The question is which biaxial strain in the (001) plane gives Pt2SiGe (Pmma) a density of 13.3 g/cm³, with a tolerance of 0.1 g/cm³. PBE calculations in VASP 6.6.1 settle it. Only the settings -1.5, 0, +1.5 and +3 % are available for calculation, and no values in between can be run.

A first run at 0 % yields 13.0 g/cm³.

It is known that stretching a crystal usually lowers its density. Because the current value is too low, the next run used -1.5 % and obtained 13.3 g/cm³.

This meets the target. The answer is -1.5 %, with 13.3 g/cm³, found in two runs.